A crystal is sought among 12 crystals of space group Cc whose Debye temperature lies within 10.00 K of 520.56 K. The candidates are calculated in turn with SevenNet-l3i5, run in SevenNet. Values of volume per atom, known from earlier calculations, are as follows for each candidate.

| candidate | volume per atom (Å³) |
|---|---|
| NbAsO5 | 12.63 |
| Zn4SiS6 | 20.27 |
| TiSiN2O | 14.42 |
| GeCO4 | 11.53 |
| NbSbO5 | 12.35 |
| HfTiN2O | 11.66 |
| VWO5 | 11.74 |
| Mg2SiSnO6 | 11.61 |
| SiGeAs2O | 21.00 |
| NbBiO5 | 13.54 |
| LaYBe2O5 | 11.07 |
| BiSbTe3 | 35.60 |

For crystals of space group Cc, earlier results suggest that a larger volume per atom usually comes with a lower Debye temperature, so the choice follows that trend.

First, Zn4SiS6 is calculated, with a Debye temperature of 328.92 K.

The result is below the target. The next candidate should have a smaller volume per atom, and GeCO4 (volume per atom 11.53 Å³) gives 448.30 K.

This is too low, so a crystal with a smaller volume per atom is taken next: LaYBe2O5, with 11.07 Å³. It gives 527.55 K.

This crystal is the one sought, and the search ends.